The goal is the share of Ba replaced by Sr at which BaClF (P4/nmm) has a volume per atom of 20.4 Å³, to within 0.2 Å³. Each run uses PBE in Quantum ESPRESSO. The choice of setting is limited to 0, 25, 50, 75 and 100 %.

A first calculation at 25 % gives 23.3 Å³.

The value is too high. One run cannot tell the direction. We try 50 % next and get 22.4 Å³.

The last step went the right way, but not far enough. We go further, to 75 %, and get 21.4 Å³.

By a linear estimate, the target lies at about 100 %. The closest available setting is 100 %, and it gives 20.4 Å³.

This is within the tolerance. The search ends.